We looked for a crystal with a change in volume per atom of 0.5 %, give or take 0.1 %, among 16 point defects in crystals that contain phosphorus. Candidates were calculated one by one with r2SCAN+rVV10 in the unnamed plane-wave code. The table below lists the distance to the site's neighbours of each candidate, as found in earlier calculations.

```
candidate,crystal structure,defect,mean distance to neighbours (Å)
AlB2PN2,Cm,5% O,1.417
Sn2AsPCl2,Pm,25% S,2.560
Ga5In2As2P5,R3m,25% Se,2.522
MoP,WC type,"Pb-doped, cell of 36 atoms",2.652
GaP,zinc blende,"Te-doped, cell of 54 atoms",2.634
FePS,P2_1/c,25% Si,2.293
In3AgP2Se2,P-4m2,"Cd-doped, cell of 32 atoms",2.544
Al2GaAsP2,I-4m2,5.56% Pb,2.668
ThNi2P2,P4/nmm,25% Ba,3.178
AlGaPN,P3m1,"12.5% O, +0.8% biaxial strain in the (0001) plane",2.153
Al3Ga4As5P2,R3m,"In-doped, cell of 42 atoms",2.580
TaGaCd2P4,Pmm2,"Ge-doped, cell of 32 atoms",2.626
CdSiP2,I-42d,"V-doped, cell of 40 atoms",2.437
Al4CdP4Se,R3m,"Sb-doped, cell of 40 atoms",2.687
Ga2In5As5P2,R3m,"Cd-doped, cell of 56 atoms",2.558
BaCuSi2P3,P2_1/m,"Al-doped, cell of 28 atoms",2.386
```

For point defects in crystals that contain phosphorus, earlier results point to a rule: a larger distance to the site's neighbours usually means a larger change in volume per atom. That guides the choice of candidates.

The search begins with Cd-doped Ga2In5As5P2, at -0.1 %. Since that is too low, we pick Sb-doped Al4CdP4Se, whose distance to the site's neighbours is larger at 2.687 Å. Its result is 0.9 %. A linear estimate from the last two results points to a distance to the site's neighbours of about 2.635 Å. The closest remaining candidate is Te-doped GaP, at 2.634 Å, and it gives 1.2 %. That went the wrong way: Te-doped GaP is further from the target, which shows that the distance to the site's neighbours doesn't decide everything. We carry on. Since that is too high, we pick Sn2AsPCl2 with 25% S, whose distance to the site's neighbours is smaller at 2.560 Å. Its result is 0.5 %. This is the crystal the search was after, found after four runs.